For LiBS2 (R3m), the pressure is adjusted until the lattice parameter c comes to 18.0242 Å, within 0.0400 Å. The lattice parameter c is calculated with PBE in GPAW 26.7.0. Runs are available only at 0, 2, 4, 6 and 8 GPa.

Run one is at 0 GPa and gives 18.7277 Å. The last result was too high. The next setting was chosen on the side indicated by a known effect. That effect is that pressure usually shortens the lattice parameters. With 2 GPa, the value is 18.5033 Å. A linear estimate from the last two runs puts the target near 6.3 GPa. The closest setting is 6 GPa, which gives 18.1599 Å. A straight line through the last two runs reaches the target at about 7.6 GPa. The nearest available setting is 8 GPa. It gives 18.0198 Å. This meets the target. At 8 GPa, the value is 18.0198 Å.

All runs are listed below in the order they were made.

| pressure (GPa) | c (Å) |
|---|---|
| 0 | 18.7277 |
| 2 | 18.5033 |
| 6 | 18.1599 |
| 8 | 18.0198 |